**A survey of crystals that contain boron for a target transverse speed of sound**

The question is which of 12 crystals that contain boron has a transverse speed of sound of 3.95 km/s, to within 0.09 km/s. The transverse speed of sound is calculated for one candidate at a time with SevenNet at the SevenNet-l3i5 level. The table below gives the mean atomic mass of each candidate, which is known in advance.

```
candidate	mean atomic mass (u)
In5BN6 (Cm)	56
BP (zinc blende)	21
B4P3N (P6_3mc)	19
AlB2P3 (Imm2)	24
MnW3B8 (Pm)	58
MnFe2CoB2 (Cmm2)	41
RbKIn2B2P4H2O18 (P1)	26
Ba3Mg2ZnB3O9F3 (R3)	36
Mn5B2 (C2/c)	42
MnCoB2 (P2_1/m)	34
LiSiBSe4 (I-4)	52
Hf2AlB2 (Cmmm)	81
```

The choice is guided by earlier results for crystals that contain boron, in which the transverse speed of sound is mostly lower where the mean atomic mass is higher.

First in line is LiSiBSe4, with a calculated transverse speed of sound of 2.15 km/s. Being too low, the result points towards a lower mean atomic mass. The choice falls on AlB2P3 (24 u), which gives 4.99 km/s. Of the candidates not yet calculated, MnCoB2, with a mean atomic mass of 34 u, lies nearest to the linear estimate of 34 u. It gives 3.95 km/s. The result agrees with the target of 3.95 km/s to within the tolerance, so this crystal is the one required.